## Matching a target Fermi velocity in NbRh (Pmma) by varying the strain along [010] under uniaxial stress

For NbRh (Pmma), a Fermi velocity of 4.21 ×10⁵ m/s is wanted, within 0.02 ×10⁵ m/s. The strain along [010] under uniaxial stress that gives it is found from PBEsol calculations in VASP 6.6.1. Only the settings -2, -1, 0, +1 and +2 % are available for runs.

At 0 %, a first value of 4.04 ×10⁵ m/s is obtained. This is too low. From one run, the direction is not known. So a second run is made at +2 %. It gives 3.89 ×10⁵ m/s. The target is placed at about −2.3 % by a straight line through the last two runs. The run at −2 %, the nearest setting, gives 4.20 ×10⁵ m/s. The result is close enough to 4.21 ×10⁵ m/s, and the search is complete.